# Search over biaxial strain in the (0001) plane for a wanted maximum zone-centre phonon frequency without LO shift in AlGa2N3 (P3m1)

Goal: the biaxial strain in the (0001) plane at which AlGa2N3 (P3m1) has a maximum zone-centre phonon frequency without LO shift of 741 cm⁻¹, within 2 cm⁻¹. Calculations with PBEsol in VASP 6.6.1. Settings other than 0, +1.5, +3 and +4.5 % cannot be run.

The first setting, 0 %, gives 746 cm⁻¹. Since the first run already sat at an end of the range and came out too high, the search can only move the other way. +3 % gives 725 cm⁻¹. Since the target falls between 0 % and +3 %, +1.5 % is tried. It gives 734 cm⁻¹. No match. The target of 741 cm⁻¹ sits between the results for the adjacent settings 0 % and +1.5 %, both outside tolerance. 0 % is closest with 746 cm⁻¹. A straight line between the two results meets the target at roughly +0.6 %.

The runs are collected in the table below, earliest first.

| strain (%) | max. phonon at Γ, no LO shift (cm⁻¹) |
|---|---|
| 0 | 746 |
| 3 | 725 |
| 1.5 | 734 |